Dependence of the mean nearest-neighbour distance of TaNbN2 (P-3m1) on biaxial strain in the (11-20) plane

Question: at which biaxial strain in the (11-20) plane does the mean nearest-neighbour distance of TaNbN2 (P-3m1) reach 2.2362 Å, within 0.0010 Å? The answer is obtained from MS-B86bl calculations in VASP 6.6.1. Calculations are available only at -0.75, 0, +0.75 and +1.5 %.

Starting at 0 %, the value obtained is 2.2238 Å. The result is too low. The next setting, +0.75 %, was taken on the side indicated by the fact that stretching a crystal usually moves its atoms apart. It gave 2.2300 Å.

A straight line through the last two results puts the target near +1.50 %. At +1.5 %, the nearest setting available, the value is 2.2369 Å. The target is reached at +1.5 % (2.2369 Å) in three runs.